Which crystal should we pick? The candidates are 11 crystals of three elements. The goal is a transverse speed of sound of 3.172 km/s, within 0.090 km/s. We compute the transverse speed of sound of each candidate separately, with PBEsol in VASP 6.6.1.

Before we start, here is the mean nearest-neighbour distance of each candidate, taken from earlier calculations.

```
candidate  structure  mean nearest-neighbour distance (Å)
W3SnO8          Immm                               1.9978
Sc4AlN5         C2/m                               2.1710
Al3GaAu2       Pn-3m                               2.6028
La2BrCl5          Pm                               2.9263
ZnWS4           P2/c                               2.2799
Cr2Pd5Pt      I4/mmm                               2.7117
CoNiPt2       I4/mmm                               2.6129
TiNbRu6       P4/mmm                               2.6922
Fe3GeC         Pm-3m                               1.9999
ZrInN2        P4/mmm                               2.3013
ZnBeS2        P6_3mc                               2.1568
```

Here a rule from crystals of three elements helps. As the mean nearest-neighbour distance goes up, the transverse speed of sound mostly goes down in these crystals. We choose accordingly.

1. First up: La2BrCl5. We get a transverse speed of sound of 2.096 km/s.
2. Since the value is too low, a crystal with a smaller mean nearest-neighbour distance is chosen next. This is CoNiPt2, with 2.6129 Å, and it gives 2.676 km/s.
3. A linear estimate gives a mean nearest-neighbour distance of about 2.3449 Å. We choose ZrInN2, whose mean nearest-neighbour distance of 2.3013 Å is the closest remaining. The calculation gives 3.229 km/s.

That is our crystal. In total we made three runs.